Among 16 crystals that contain indium, one with a maximum zone-centre phonon frequency without LO shift of 681.01 cm⁻¹, within 30.00 cm⁻¹, is sought. Candidates are calculated one at a time with PET-MAD-S 1.6 in UPET 0.3.1.

The following values of mean nearest-neighbour distance for the candidates come from earlier calculations.

```
candidate,mean nearest-neighbour distance (Å)
GaIn5P6 (P3m1),2.504
Sc2AlIn3N6 (Pmm2),2.201
AlGa4InAs6 (P3m1),2.472
InAgAsCl (P3m1),2.555
VInPb2O6 (P4/mmm),2.101
AlIn5As2P4 (P3m1),2.429
VInSi2O8 (I-4m2),1.695
InIrP (half-Heusler),2.624
InS (rock salt),2.818
In4As2PN (R3m),2.437
GaInN2 (Pmc2_1),2.001
Al5In2As5P2 (R3m),2.448
InBSbN (Pmm2),1.975
InPd2 (P6_3/mmc),2.685
In3AsP2 (C222),2.573
AlIn6 (C2/m),3.063
```

For crystals that contain indium, earlier results show that the maximum zone-centre phonon frequency without LO shift is mostly lower when the mean nearest-neighbour distance is larger, so the next candidate is chosen with that in mind.

In4As2PN comes first. Its maximum zone-centre phonon frequency without LO shift is 516.20 cm⁻¹. Too low, so the search moves to a smaller mean nearest-neighbour distance. Sc2AlIn3N6, at 2.201 Å, gives 689.80 cm⁻¹. Its result matches the target of 681.01 cm⁻¹ within the tolerance, and the search stops after two runs.